At which biaxial strain in the (0001) plane does the maximum zone-centre phonon frequency without LO shift of ScInN2 (R-3m) reach 589.5 cm⁻¹, within 1.0 cm⁻¹? Calculations with PBEsol in VASP 6.6.1 answer this. Calculations are available only at -2.4, -1.6, -0.8 and 0 %.

The search starts at -2.4 %, which gives 609.7 cm⁻¹.

At the first setting, which lies at one end of those available, the value is too high. It follows that the next candidate is -0.8 %. This run gives 590.1 cm⁻¹.

The search therefore ends, since the result is within the tolerance.